### Finding a crystal with a set maximum zone-centre phonon frequency without LO shift among crystals of the CsCl type

Which of 11 crystals of the CsCl type reaches a maximum zone-centre phonon frequency without LO shift of 215.0 cm⁻¹, within 7.0 cm⁻¹? We answer this with LDA in GPAW 26.7.0, calculating one candidate at a time. Each candidate already has a volume per atom from earlier calculations. The table collects these values.

```
candidate  volume per atom (Å³)
MnAl                     12.012
GaRu                     13.098
LaAg                     25.516
NiCu                     10.489
MgAu                     16.719
ZnNi                     11.023
ZnCu                     11.837
ScAg                     18.595
MnAu                     14.966
SrHg                     28.839
TiPt                     15.119
```

Earlier results for crystals of the CsCl type show that those with a larger volume per atom mostly have a lower maximum zone-centre phonon frequency without LO shift. This guides the choice among the candidates. The first candidate is NiCu, with a maximum zone-centre phonon frequency without LO shift of 284.1 cm⁻¹. The result exceeds the target. We pick MgAu, with a larger volume per atom of 16.719 Å³, and obtain 210.9 cm⁻¹. That matches the target of 215.0 cm⁻¹ within the tolerance, and the search ends after two runs.